# Matching a wanted ionisation energy within a set of films with (010) faces

The task is to find, among 15 films with (010) faces, a crystal with an ionisation energy of 5.509 eV, within 0.060 eV. We calculate the ionisation energy for one candidate after another, with LDA in GPAW 26.7.0.

Earlier calculations provide the band gap of every candidate, which we collect here.

| candidate | crystal structure | film | band gap (eV) |
|---|---|---|---|
| GaAlAs2(010) | Cm | 9.9 Å | 1.33 |
| ZnCd2Te2Se(010) | Imm2 | 8.7 Å | 1.08 |
| ZnHg2Te2Se(010) | – | 13 Å, Se at the surface | 0.41 |
| Bi3SbTe4S2(010) | Cm | 6.3 Å | 0.58 |
| KNO3(010) | Pnma | 5.3 Å | 3.40 |
| ZnCdHgS3(010) | Imm2 | 4.0 Å | 1.64 |
| AlIn3As4(010) | Cm | 4.2 Å | 1.51 |
| Ga2S3(010) | Cc | 12.6 Å | 1.87 |
| Al2In2As3P(010) | Cm | 6.1 Å | 0.38 |
| BiSeI(010) | Pnma | 8.4 Å | 1.63 |
| Ge2SiN4(010) | P2_1/m | 6.0 Å | 1.40 |
| Al2GaP3(010) | Imm2 | 11.7 Å | 1.16 |
| SnSiO4(010) | Cmmm | 15.9 Å | 1.67 |
| AlGa2In2As5(010) | Cm | 6.1 Å | 0.21 |
| Ge5Te4S(010) | Cm | 4.1 Å | 0.47 |

To choose among the candidates, we use a trend seen in earlier results for films with (010) faces: those with a larger band gap mostly show a higher ionisation energy. We start the search with Ge5Te4S(010) and obtain 4.718 eV. We are below the target, and a crystal with a larger band gap comes next: GaAlAs2(010), at 1.33 eV. Its result is 5.484 eV. That matches the target of 5.509 eV, so this is the crystal we wanted, and the search is complete after two runs.